The question is which strain along [001] under uniaxial stress gives Ta5WC6 (Cmmm) a density of 14.552 g/cm³, to within 0.008 g/cm³. I answered it with PBE calculations in GPAW 26.7.0. Runs are only available at -1.5, -1, -0.5 and 0 %.

The first run, at 0 %, gives 14.491 g/cm³.

Stretching a crystal usually lowers its density. With the current value too low, that points to -1 %, and the run there gives 14.603 g/cm³.

Drawing a straight line through the last two results gives about -0.54 %. At -0.5 %, the closest setting, the result is 14.547 g/cm³.

That is within the tolerance, so the search stops here.